### The Young's modulus as a search criterion across crystals of three elements

We search 10 crystals of three elements for a Young's modulus of 31 GPa. The tolerance is 2 GPa. Candidates are calculated one after the other with PBE+D3 in SIESTA.

Earlier calculations provide the following values of formation energy.

| candidate | structure | formation energy (eV/atom) |
|---|---|---|
| Al3GaSb4 | P-43m | −0.1758 |
| GaInSe2 | R3m | −0.5762 |
| Li4PH | I4_1/a | −0.5872 |
| MgSnN2 | R3m | −0.4436 |
| Cs2GeF6 | Fm-3m | −2.9340 |
| KLi3Br4 | Pm-3m | −1.8934 |
| CsRbF2 | P4/mmm | −2.9454 |
| CsKF2 | P4/mmm | −2.9219 |
| CsNaF2 | P4/mmm | −2.7211 |
| CaCdCl4 | C2/m | −1.9562 |

Among crystals of three elements, those with a higher formation energy mostly have a higher Young's modulus, according to earlier results. The search uses this trend.

For CsNaF2, the first candidate, the Young's modulus is 39 GPa. Since the value is too high, we try Cs2GeF6. Its formation energy of −2.9340 eV/atom is lower. The result is 14 GPa. A straight line through the last two results puts the target at a formation energy of about −2.7892 eV/atom. Of the remaining candidates, CsKF2 comes nearest, at −2.9219 eV/atom. It gives 33 GPa. This crystal matches the target of 31 GPa. No further candidates are needed.